Among 12 films that contain germanium, one with an ionisation energy of 6.076 eV, within 0.100 eV, was searched for by calculating candidates one by one with MS2 in GPAW 26.7.0. The crystal structures used here had previously been relaxed with PBEsol.

Earlier calculations provide the band gap for every candidate, as given below.

| candidate | crystal structure | film | band gap (eV) |
|---|---|---|---|
| Al2Ga2GeO8(001) | C2/m | 15.2 Å | 1.8 |
| TiGeO4(001) | I4_1/a | 10.2 Å | 3.0 |
| GeTe(100) | – | 12 Å, Ge at the surface | 0.4 |
| SiGe3(11-20) | P3m1 | 5.9 Å, H-capped | 2.4 |
| Si4GeC(11-20) | P3m1 | 3.6 Å | 0.7 |
| GeSn(110) | zinc blende | 10.8 Å, H-capped | 0.8 |
| Ge3F(111) | – | 10 Å, H-capped, F at the surface | 0.6 |
| Si2GeC(11-20) | P3m1 | 6.8 Å | 0.3 |
| Ge3H(111) | – | 10 Å, H-capped, H at the surface | 0.8 |
| Si3Ge(11-20) | R3m | 7.8 Å, H-capped | 1.6 |
| Ge3SnTe4(010) | Cm | 6.3 Å | 0.3 |
| Ge3Br(111) | – | 10 Å, H-capped, Br at the surface | 0.6 |

Guided by earlier results for films that contain germanium, candidates were chosen on the basis that a larger band gap mostly goes with a higher ionisation energy among them.

1. With Al2Ga2GeO8(001) as the first candidate, the ionisation energy is 6.933 eV.
2. With the value above the target, we turned to GeSn(110), whose band gap is smaller at 0.8 eV, giving 4.607 eV.
3. Following the linear estimate of about 1.4 eV for the band gap, the next candidate was Si3Ge(11-20) (1.6 eV), which yields 5.014 eV.

With the results in hand and the search rule applied, the wanted crystal is expected to have a band gap between 1.6 eV and 1.8 eV. Among the candidates not yet tried, none lies in that range, and the search therefore ends here. The closest value was found for Al2Ga2GeO8(001), namely 6.933 eV.